Crystals of three elements: selection by mean nearest-neighbour distance

Using PET-MAD-S 1.6 in UPET, the mean nearest-neighbour distance is calculated for candidates from a set of 9 crystals of three elements, one after another, until one reaches 1.657 Å within 0.020 Å.

Each candidate's mean atomic mass is known beforehand and appears in the following table.

| candidate | structure | mean atomic mass (u) |
|---|---|---|
| Cd2P2O7 | C2/m | 36 |
| Ti2ZnSi | Pmmm | 47 |
| Cd2TeSe | R3m | 108 |
| Y3InN4 | C2/m | 55 |
| Mg2TeSe | P-4m2 | 64 |
| WSiGe | I4mm | 95 |
| NaAgF2 | R-3m | 42 |
| Ga2SbAs | Pmn2_1 | 84 |
| Ti2NbN3 | Pmmm | 38 |

The choice is guided by earlier results for crystals of three elements, in which a higher mean atomic mass was mostly accompanied by a larger mean nearest-neighbour distance. The search begins with Cd2TeSe, and the calculation gives 2.707 Å. Because the last result is too high, the search moves to a crystal with a lower mean atomic mass, namely Ti2NbN3 (38 u). The result is 2.134 Å. This is too high, so the next candidate should have a lower mean atomic mass: Cd2P2O7, with 36 u. It gives 1.658 Å. This crystal meets the target of 1.657 Å within the tolerance, and the search ends after three runs.